## Tuning the maximum zone-centre phonon frequency without LO shift of AlGaSbAs (R3m) through the biaxial strain in the (0001) plane

Here is our question. At which biaxial strain in the (0001) plane does the maximum zone-centre phonon frequency without LO shift of AlGaSbAs (R3m) reach 313.47 cm⁻¹, within 1.00 cm⁻¹? We answer it with MACE-MPA-0 calculations in MACE. Only the following settings can be chosen for a run: -0.8, 0, +0.8 and +1.6 %.

Let us start with 0 %. The result is 305.33 cm⁻¹.
This value is too low. One run does not tell us which way to go. So we make a second run at +1.6 %, which gives 288.23 cm⁻¹.
Let us use a straight line through the last two results. It suggests about −0.76 %. The closest setting we can run is −0.8 %. The result there is 314.02 cm⁻¹.
This result is within the tolerance. No more runs are needed.